Among 8 point defects in crystals that contain tantalum, one with a change in volume per atom of -1.0 %, within 0.1 %, is to be found. Candidates are calculated one at a time with PBE+D3(BJ) in the unnamed code.

Values of distance to the site's neighbours from earlier calculations are given for each candidate in the table below.

| candidate | crystal structure | defect | mean distance to neighbours (Å) |
|---|---|---|---|
| TaW3Se4S4 | P3m1 | Al-doped, cell of 36 atoms | 2.560 |
| Ta3NbSeS7 | P3m1 | I-doped, cell of 48 atoms | 2.821 |
| TaSe2 | P6_3/mmc | V-doped, cell of 24 atoms | 2.540 |
| Ta2Mo2Te3S5 | Cm | P-doped, cell of 24 atoms | 2.451 |
| TaWSe2S2 | P3m1 | As-doped, cell of 24 atoms | 2.559 |
| TaS3 | P2_1/m | P-doped, cell of 48 atoms | 2.476 |
| TaS2 | P6_3/mmc | 25% Cl | 2.525 |
| HfTaSeS3 | P3m1 | Y-doped, cell of 24 atoms | 2.628 |

The choice was guided by earlier results for point defects in crystals that contain tantalum: where the distance to the site's neighbours is larger, the change in volume per atom is mostly larger as well. For Al-doped TaW3Se4S4, taken first, the change in volume per atom is 0.9 %. The value lies above the target. A smaller distance to the site's neighbours is therefore sought, and P-doped Ta2Mo2Te3S5, at 2.451 Å, gives -1.0 %. With this, a crystal matching the target of -1.0 % is identified. The search ends here.